Target: Debye temperature = 614.56 K ± 20.00 K. Candidates: 9 crystals with the cubic perovskite structure. Method: MACE-MPA-0 in MACE, one candidate per run.

The mean atomic mass of each candidate, known beforehand, is given in the table.

| candidate | mean atomic mass (u) |
|---|---|
| ScAgO3 | 40 |
| NiHgF3 | 63 |
| CsCdBr3 | 97 |
| AlGaO3 | 29 |
| TaPbO3 | 87 |
| ScAlO3 | 24 |
| CsPbCl3 | 89 |
| RbNbO3 | 45 |
| TiInO3 | 42 |

Earlier results for crystals with the cubic perovskite structure show that those with a higher mean atomic mass mostly have a lower Debye temperature. This guides the choice of the next candidate.

TaPbO3 is calculated first. Its Debye temperature is 335.86 K.

The value is below the target, which calls for a lower mean atomic mass. RbNbO3, at 45 u, gives 607.36 K.

With this result the crystal matches the target of 614.56 K within the tolerance, and the search stops.